I want to find which of 13 zinc vacancies has a defect formation energy of 6.66 eV, within 0.20 eV. I calculate the defect formation energy for one candidate at a time with r2SCAN in the unnamed plane-wave code. Listing the outward shift of the neighbours of each candidate, taken from calculations done before:

```
candidate   crystal structure                                                                               defect  mean outward shift of neighbours (Å)
TiZnO3                    R-3                                                         Zn vacancy, cell of 39 atoms                                 0.117
Zn2SnO4                spinel                                                         Zn vacancy, cell of 27 atoms                                 0.165
ThZn4                  I4/mmm  Zn vacancy (5-fold site), −1.5% biaxial strain in the (001) plane, cell of 24 atoms                                −0.151
MgZn3F8                  Immm                                           Zn vacancy (site 1 of 2), cell of 35 atoms                                 0.127
KLaZnH6                  P3m1                                                         Zn vacancy, cell of 53 atoms                                 0.232
Zn2BeTeSe2               P3m1                                          Zn vacancy (next to 4 Se), cell of 23 atoms                                −0.072
Zn2BiSbO6                 R-3                                                         Zn vacancy, cell of 39 atoms                                 0.176
ZnCdO2                     Cm                Zn vacancy, +3% biaxial strain in the (10-10) plane, cell of 35 atoms                                 0.487
Ti2ZnCdO6                  R3                                                         Zn vacancy, cell of 39 atoms                                 0.147
ZnCd3S4                 P-43m                                                         Zn vacancy, cell of 31 atoms                                 0.011
Zn3Al2Pt3                  Pm                           Zn vacancy (next to 3 Al, 6 Pt and 4 Zn), cell of 31 atoms                                −0.042
MgZn6Te7                  R3m                                           Zn vacancy (site 6 of 6), cell of 41 atoms                                −0.126
ZnCO3                    R-3c                                                         Zn vacancy, cell of 39 atoms                                 0.133
```

From what I have seen before for zinc vacancies, the outward shift of the neighbours and the defect formation energy tend to rise together. I pick candidates on that basis.

Starting with the Zn vacancy in MgZn3F8, I get a defect formation energy of 8.98 eV. That is too high, so next is a crystal with a smaller outward shift of the neighbours: the Zn vacancy in Zn3Al2Pt3, at −0.042 Å. It gives 0.91 eV. The last two results point, along a straight line, to an outward shift of the neighbours near 0.078 Å. I ran the Zn vacancy in TiZnO3, whose outward shift of the neighbours is 0.117 Å, and got 6.55 eV. This is within tolerance, so the search ends here after three runs.